Our task is to find the isotropic strain at which TlBr (CsCl type) has a pressure of 0.56 GPa, within 0.10 GPa. We shall do this by running PBE calculations in the unnamed plane-wave code. You cannot pick any setting you like, though. A run can be carried out at -3, -2.5, -2, -1.5, -1, -0.5, +0.5, +1, +2, +2.5 and +3 % only.

At −2 %, the first run comes out at 1.38 GPa. With the value currently too high, we can use the fact that compressing the lattice raises the pressure. This points us to −0.5 %, which gives 0.30 GPa. The last two runs define a straight line, which crosses the target near −0.86 %. The closest setting on offer is −1 %. It gives 0.63 GPa. That falls within the tolerance, and the search is complete.